### Crystals that contain ruthenium: a search on density of states near the Fermi level

There are 12 crystals that contain ruthenium to choose from. We want one whose density of states near the Fermi level is 0.99 states/eV per atom, to within 0.04 states/eV per atom. The density of states near the Fermi level is calculated for each candidate in turn, with VASP 6.6.1 at the LAK level. The crystal structures were relaxed beforehand with PBE. We list the mean atomic mass of each candidate, which is already known.

```
candidate   structure  mean atomic mass (u)
Co2NiRu         P-6m2                    69
BaSrRu2O6        Imm2                    52
RuRe            P-3m1                   144
CoPdRuSi6        I4mm                    48
NiRu2       CdI2 type                    87
NiRu           P4/mmm                    80
CoAgRu2          Pmmm                    92
Sc4AlInRu2       Pmmm                    65
CoIrRuSi6        Imm2                    58
NbRuO4           Cmmm                    43
NiRu             P3m1                    80
RuBC           P6_3mc                    41
```

The choice is guided by earlier results for crystals that contain ruthenium. They show that a higher mean atomic mass mostly comes with a higher density of states near the Fermi level.

We start with NbRuO4. The result is 0.34 states/eV per atom. The result is below the target. The next candidate should have a higher mean atomic mass. We take NiRu2, whose mean atomic mass is 87 u, and get 1.37 states/eV per atom. A straight line through the last two points hits the target near a mean atomic mass of 71 u. The best remaining match is Co2NiRu, at 69 u. Its result is 1.00 states/eV per atom. This crystal meets the target of 0.99 states/eV per atom within the tolerance. We stop here, after three runs.